Looking for the strain along [11-20] under uniaxial stress that puts the volume per atom of BaTiF6 (R-3m) at 14.45 Å³ to within 0.02 Å³, using r2SCAN calculations in the unnamed code. The available settings are limited to -1.2, 0, +1.2 and +2.4 %, and the answer must be sought among these.

Starting point +2.4 %, result 14.48 Å³.

+1.2 % is the next setting to try, since the current value is too high and stretching a crystal usually gives it more volume. It comes out at 14.39 Å³. No setting hits the target. +1.2 % and +2.4 % are neighbours and their results bracket 14.45 Å³, yet both miss the tolerance. Best of the two is +2.4 % with 14.48 Å³. Interpolating linearly, the target would be reached at about +2.0 %.